At which pressure does the volume per atom of Pt (fcc) reach 13.65 Å³, within 0.06 Å³? Runs with LDA in the unnamed plane-wave code answer this. The choice is limited to -2, -1, 0, 2.1, 4.5, 9, 15, 22.5 and 30 GPa, since calculations are possible at these settings and at no others.

The search begins at 22.5 GPa, with a result of 13.87 Å³. It is known that pressure lowers the volume per atom. Because the current value is too high, the next run used 30 GPa and obtained 13.64 Å³. Since the result is within the tolerance, the search ends.